Question: at which biaxial strain in the (0001) plane does the static permittivity of ZnS (P6_3mc) reach 10.1, within 0.1? We answer this with PBE calculations in VASP. Runs are only possible at 0, +1.2, +2.4 and +3.6 %.

The search begins at 0 %, with a result of 9.3.

The opening run used one end of the settings. Its value is below what we want. Only the settings on one side can help now. With +1.2 %, the result is 9.6.

A straight line through the last two runs reaches the target at about +3.2 %. The nearest available setting is +3.6 %, which gives 10.2.

This matches 10.1 within the tolerance. No further runs are needed.